# Which of the crystals of space group P-4m2 has the wanted mean nearest-neighbour distance

Among 9 crystals of space group P-4m2, we look for a mean nearest-neighbour distance of 2.70 Å within 0.03 Å. Candidates are run one after another, with PBE in CP2K. The mean atomic mass of each candidate is already known:

\begin{tabular}{lr}
\hline
candidate & mean atomic mass (u) \\
\hline
Hf3TiO8 & 59 \\
InBN2 & 38 \\
Mg2TeSe & 64 \\
Hg2SeS & 128 \\
KNaPbN2 & 59 \\
Si3Pb & 73 \\
GaAlSb2 & 85 \\
NaTiCuN2 & 32 \\
Ga2SbAs & 84 \\
\hline
\end{tabular}

In crystals of space group P-4m2, a larger mean nearest-neighbour distance mostly goes with a higher mean atomic mass, according to earlier results. This guides the search. First candidate: NaTiCuN2, with 2.14 Å. Too low. Next is Ga2SbAs, whose mean atomic mass is higher, at 84 u. The result is 2.57 Å. Below target. GaAlSb2 has a higher mean atomic mass, 85 u, and gives 2.70 Å. This crystal fits, and the search is done after three runs.